Search over pressure for a wanted lattice parameter a of Sb (R-3m)

The pressure at which the lattice parameter a of Sb (R-3m) reaches 4.2984 Å, within 0.0030 Å, was determined by calculations with LDA in SIESTA. No runs can be made at settings other than 0, 0.5, 1 and 2 GPa.

The search was started at 1 GPa, where 4.3059 Å was obtained. It is known that pressure usually shortens the lattice parameters. With the current value too high, the search was therefore moved to 2 GPa, where 4.2886 Å was found. The search ended without a suitable setting. The results for 1 GPa and 2 GPa, which are neighbours among the available settings, enclose the target of 4.2984 Å, yet both lie outside the tolerance. 1 GPa comes closest, at 4.3059 Å, and linear interpolation between the two gives about 1.43 GPa for the target.